How the biaxial strain in the (0001) plane can bring GaBP2 (P3m1) to a wanted mean nearest-neighbour distance

Using GPAW with SCAN, runs at several settings were made to find the biaxial strain in the (0001) plane at which the mean nearest-neighbour distance of GaBP2 (P3m1) is 2.1022 Å, within 0.0010 Å. Only the settings 0, +1.2, +2.4 and +3.6 % were available for the runs.

Starting at 0 %, the calculation returns 2.0838 Å. Physics gives a clear hint here: stretching a crystal usually moves its atoms apart. With the value too low, the next setting to try was +1.2 %, and it produced 2.0933 Å.

From a linear estimate based on the last two runs, the target should be reached at about +2.3 %. Running at the nearest available setting, +2.4 %, gives 2.1027 Å. This meets the target of 2.1022 Å within the tolerance, which brought the search to an end.